Which of 11 crystals of two elements reaches a mean nearest-neighbour distance of 2.03 Å, within 0.06 Å? Candidates are calculated one after another with SCAN in GPAW.

Candidates and their mean atomic mass, known beforehand:

| candidate | mean atomic mass (u) |
|---|---|
| Rb3Sb (Fm-3m) | 94.54 |
| HgTe (wurtzite) | 164.09 |
| CaGa2 (cubic Laves) | 59.84 |
| LiCl (wurtzite) | 21.20 |
| LaPd3 (Cu3Au type) | 114.54 |
| PdMo3 (Cu3Au type) | 98.57 |
| LiF (rock salt) | 12.97 |
| AlAs (NiAs type) | 50.95 |
| K3Sb (Fm-3m) | 59.76 |
| SiC (rock salt) | 20.05 |
| NbN (rock salt) | 53.46 |

Earlier results for crystals of two elements mostly pair a higher mean atomic mass with a larger mean nearest-neighbour distance. The next candidate is chosen on that basis.

PdMo3 is calculated first and gives 2.78 Å.

The value is too high. AlAs, whose mean atomic mass is lower at 50.95 u, gives 2.62 Å.

LiF follows, chosen for its lower mean atomic mass of 12.97 u. Result: 2.01 Å.

That meets the target within the tolerance. This crystal is the one sought, and the search ends here.